Calculations with PBE in CP2K were run for RuGeSe4 (Cmmm) to find the pressure giving a lattice parameter c of 3.9398 Å, within 0.0010 Å. Runs were limited to 0, 0.5, 1 and 2 GPa, and the answer was sought among these settings only.

A first run was made at 0.5 GPa. It gave 3.9469 Å. Because pressure usually shortens the lattice parameters, a value that was too high pointed towards 2 GPa. The run at 2 GPa gave 3.9360 Å. Drawing a straight line through the last two results gave about 1.48 GPa for the target. The run at 1 GPa, the nearest possible setting, gave 3.9432 Å. The search ended without a match. Between 1 GPa and 2 GPa, which are neighbours among the available settings, the result crossed 3.9398 Å, yet neither value was close enough. Of the two, 1 GPa was closer with 3.9432 Å. Interpolating linearly gave an estimate of about 1.47 GPa.